Adjusting biaxial strain in the (001) plane to reach a given mean nearest-neighbour distance in Cs2CdPbBr6 (Fm-3m)

The biaxial strain in the (001) plane that brings the mean nearest-neighbour distance of Cs2CdPbBr6 (Fm-3m) to 3.024 Å ± 0.003 Å is sought, using PBEsol in GPAW 26.7.0. Runs are possible only at -2, -1, 0, +1 and +2 %.

The first run, at 0 %, gives 3.008 Å.

The value is too low. Since stretching a crystal usually moves its atoms apart, the next run uses +1 %, which gives 3.014 Å.

The last two runs, joined by a straight line, meet the target at roughly +2.7 %. The next run is at +2 %: 3.022 Å.

That meets the target within the tolerance. The search stops here after three runs.